# Finding a wanted maximum zone-centre phonon frequency without LO shift within crystals that contain oxygen

Which of 12 crystals that contain oxygen has a maximum zone-centre phonon frequency without LO shift of 1329.7 cm⁻¹, within 20.0 cm⁻¹? To answer this, PBEsol calculations in VASP were run for one candidate at a time. Values of mean nearest-neighbour distance for all candidates were available from earlier calculations and are tabulated below.

| candidate | mean nearest-neighbour distance (Å) |
|---|---|
| Ca2ScTaO6 (P4/mmm) | 2.102 |
| ZnOsO4 (P2/c) | 1.903 |
| AgTcO4 (I4_1/a) | 1.844 |
| BaTaSbO6 (P312) | 2.079 |
| NaTa3O8 (Pmmn) | 1.904 |
| IrRuO4 (Cmmm) | 1.946 |
| MgZnO2 (Pmmn) | 2.105 |
| CaNbNO2 (P4mm) | 2.004 |
| Lu2GaInO6 (P-6m2) | 2.044 |
| KO2 (I4/mmm) | 1.759 |
| KNO2 (Cm) | 1.644 |
| ZrHfPb2O6 (I4mm) | 2.130 |

The choice of candidates followed a trend seen in earlier results for crystals that contain oxygen: where the mean nearest-neighbour distance was larger, the maximum zone-centre phonon frequency without LO shift was mostly lower. First, KO2 was calculated. Its maximum zone-centre phonon frequency without LO shift came out as 1201.5 cm⁻¹. Below target, so the search moved to a smaller mean nearest-neighbour distance: KNO2 (1.644 Å) gave 1332.3 cm⁻¹. This was the crystal sought, and the search for 1329.7 cm⁻¹ ended after two runs.